I looked for one of 9 crystals of space group Pmm2 that contain palladium with a maximum zone-centre phonon frequency without LO shift of 243.7 cm⁻¹ within 4.0 cm⁻¹, calculating the candidates one by one with MACE-MPA-0 in MACE.

Earlier calculations already give us the volume per atom for every candidate, listed here:

```
candidate    volume per atom (Å³)
Ag3Pd3Sn2                   17.79
Fe2Ni2PdPt3                 13.80
Co2Ni6Pd3Pt                 12.58
MnCoCuPd                    13.24
Ag5PdSn2                    18.89
MnFe2Ni7Pd2                 12.13
CoNiPd2                     13.40
MnFe2Ni5Pd4                 13.00
Pd2SiGe                     14.98
```

Past results for crystals of space group Pmm2 that contain palladium show the volume per atom and maximum zone-centre phonon frequency without LO shift moving in opposite directions for the most part, with a larger volume per atom generally meaning a lower maximum zone-centre phonon frequency without LO shift. That shaped the order of the search.

The search began with MnCoCuPd, giving 225.7 cm⁻¹.

The value falls short, which calls for a smaller volume per atom. MnFe2Ni7Pd2, with 12.13 Å³, gave 251.1 cm⁻¹.

A straight line through the last two results puts the target at a volume per atom of about 12.45 Å³. Of those left, Co2Ni6Pd3Pt comes nearest with 12.58 Å³, and it gave 242.6 cm⁻¹.

With 242.6 cm⁻¹, Co2Ni6Pd3Pt is within range of 243.7 cm⁻¹, which ended the search after three runs.